### Selecting from crystals with the rock-salt structure by lattice parameter a

From a set of 11 crystals with the rock-salt structure, a crystal with a lattice parameter a of 5.040 Å, within 0.050 Å, is to be found. For this, r2SCAN+rVV10 calculations in the unnamed code are carried out on one candidate after another. Values of mean atomic mass, already available for each candidate, are as follows.

```
candidate  mean atomic mass (u)
InF                          67
BN                           12
HgS                         116
SrO                          52
HfN                          96
ZnS                          49
MgO                          20
TlF                         112
CaO                          28
NiO                          37
CdO                          64
```

For crystals with the rock-salt structure, the lattice parameter a is mostly larger where the mean atomic mass is higher, according to earlier results. This relation informs the selection. The first candidate is CaO, with a calculated lattice parameter a of 4.780 Å. Since the value falls short of the target, the next candidate should have a higher mean atomic mass. The calculation for ZnS, whose mean atomic mass is 49 u, gives 5.043 Å. This lies within the tolerance, and the crystal is accordingly the one being looked for.